Determination of the strain along [100] under uniaxial stress at which TaP (I4_1md) attains a specified density

Calculations with PBEsol in VASP 6.6.1 are used to establish the strain along [100] under uniaxial stress that gives TaP (I4_1md) a density of 11.43 g/cm³, to within 0.01 g/cm³. Runs are limited to the following settings: -4.5, -3, -1.5 and 0 %.

The initial run is carried out at 0 % and gives 11.38 g/cm³. Because stretching a crystal usually lowers its density, a value that is too low indicates on which side the search should continue. Accordingly, -3 % is tried next, and 11.48 g/cm³ is obtained. A linear estimate from the last two results places the target near -1.5 %. The closest setting available is -1.5 %, which yields 11.43 g/cm³. The tolerance is met, and no further runs are needed. In all, three runs were made.